Goal: a minimum direct gap of 4.8 eV, within 0.1 eV, among 13 crystals of space group P-43m. Method: HSE06 in the unnamed plane-wave code, applied to one candidate after another. The mean nearest-neighbour distance of every candidate is known from earlier calculations. Here they are.

```
candidate,mean nearest-neighbour distance (Å)
Ti4PdPt3Ge4,2.56
ScB3N4,1.69
Hg3PbTe4,2.90
ScIn3N4,2.12
Mg3HgTe4,2.80
Mg3CdTe4,2.80
Zr4PdPt3Ge4,2.66
VAg3Te4,2.64
In3BN4,1.83
Mg3ZnTe4,2.73
Mg3BeTe4,2.60
CuBC4N4,1.27
ScGa3N4,1.98
```

The trend holds within crystals of space group P-43m. Earlier results link a larger mean nearest-neighbour distance to a smaller minimum direct gap in most cases. So the mean nearest-neighbour distance guides the choice.

The search begins with Mg3BeTe4, which gives 3.3 eV. We are below the target. We pick a crystal with a smaller mean nearest-neighbour distance. That is ScGa3N4, with 1.98 Å, and it gives 3.7 eV. The last result is too low. So the next candidate has a smaller mean nearest-neighbour distance: ScB3N4, at 1.69 Å. It gives 4.8 eV. This is the crystal we wanted. No further candidates are needed.